The aim is to find which of 9 crystals of space group I4/mmm has a c-axis phonon-limited resistivity at 300 K of 4.4 μΩ cm, to within 0.9 μΩ cm. The c-axis phonon-limited resistivity at 300 K is calculated for one candidate at a time with r2SCAN in the unnamed code.

Earlier calculations give the following values of Drude plasma energy for the candidates.

<table>
<tr><th>candidate</th><th>Drude plasma energy (eV)</th></tr>
<tr><td>BaRh2As2</td><td>4.1</td></tr>
<tr><td>HfRu2Si2</td><td>5.2</td></tr>
<tr><td>CaNi2Ge2</td><td>5.3</td></tr>
<tr><td>CuPd2</td><td>6.3</td></tr>
<tr><td>VW2</td><td>6.9</td></tr>
<tr><td>Ti2Cu</td><td>3.5</td></tr>
<tr><td>YAu2</td><td>4.9</td></tr>
<tr><td>Ti3C2N</td><td>5.3</td></tr>
<tr><td>Au</td><td>9.1</td></tr>
</table>

Earlier results for crystals of space group I4/mmm show that those with a higher Drude plasma energy mostly have a lower c-axis phonon-limited resistivity at 300 K, and this guides the choice of candidates.

Starting with YAu2 gives a c-axis phonon-limited resistivity at 300 K of 9.1 μΩ cm. The result lies above the target. The next choice, CaNi2Ge2, has a higher Drude plasma energy of 5.3 eV and gives 16.8 μΩ cm. CaNi2Ge2 does not follow the expected trend: its result is further from the target. The Drude plasma energy alone is therefore not a reliable guide, and the search carries on. With the value above the target, a candidate with a higher Drude plasma energy is needed, and VW2 (6.9 eV) gives 5.0 μΩ cm. The result is within tolerance of the target, which identifies this as the crystal sought.